## Finding the number of layers that gives GaSe (P6_3/mmc) a chosen minimum direct gap

For GaSe (P6_3/mmc), the minimum direct gap should reach 1.881 eV, give or take 0.050 eV. The setting varied is the number of layers, and each run uses HSE06@PBE in GPAW 26.7.0. The structures used here come from an earlier relaxation with PBE+D3(BJ). Runs are available only at the following settings: 1, 2, 3 and 4 layers.

A first run at 1 layer yields 2.939 eV. A first run at the edge of the range gave too high a value. There is nothing further out to try, so the search moves inward to 2 layers, which yields 2.289 eV. The last step went the right way but not far enough, so the next run goes further, to 3 layers. It gives 1.997 eV. That moved in the right direction, though not far enough. The next run, at 4 layers, gives 1.847 eV. That is within the tolerance of the target, so the search ends after four runs in total.